### Finding the biaxial strain in the (0001) plane that gives AlGa2InO6 (R3) a chosen band gap

Our task is to find the biaxial strain in the (0001) plane that brings the band gap of AlGa2InO6 (R3) to 2.75 eV, within 0.03 eV. Each trial is a calculation with LDA, run in GPAW 26.7.0. A different method, PBEsol, was used to relax the structures first. Not every setting can be computed. The runs are limited to -2.4, -1.2, 0, +1.2 and +2.4 %.

We start at 0 %. The result is 2.62 eV. That is too low. One run does not show which way to go, so a second run follows at +2.4 %. It gives 2.22 eV. From the last two points, a straight line predicts the target at roughly -0.8 %. At -1.2 %, the nearest available setting, we get 2.76 eV. We are now within the tolerance, and the search is complete.